This search concerns AlBSbN (Pmm2). We want its lattice parameter c to come to 5.165 Å, within 0.020 Å, by choosing the pressure. Each setting is calculated with PBEsol in VASP 6.6.1. Only a fixed set of settings is available. These are 0, 3, 6, 9 and 12 GPa.

At 0 GPa, the first run gives 5.553 Å.

The last result was too high. The next step follows from the fact that pressure usually shortens the lattice parameters. We therefore try 6 GPa. The run gives 5.305 Å.

By a straight line through the last two points, the target lies at about 9.4 GPa. We run at 9 GPa, the nearest setting. This gives 5.232 Å.

The last two runs give a linear estimate of about 11.8 GPa. The nearest available setting is 12 GPa. There we get 5.168 Å.

This result matches 5.165 Å within the tolerance. So the search is complete.